**Biaxial strain in the (110) plane as a means of adjusting the longitudinal speed of sound of Si (diamond)**

We sought the biaxial strain in the (110) plane at which the longitudinal speed of sound of Si (diamond) reaches 8.477 km/s, within 0.010 km/s, using PBEsol calculations in Quantum ESPRESSO. Calculations are available only at -1, 0, +1 and +2 %.

The starting point was -1 %, which gave 8.783 km/s.

The search began at an extreme setting. That run gave a value above the target. All remaining candidates therefore lie on one side. The next run, at 0 %, gives 8.693 km/s.

Drawing a straight line through the last two results gives about +2.4 % for the target. The closest setting available, +2 %, gave 8.483 km/s.

This lies within the tolerance of the target value. No further runs are needed.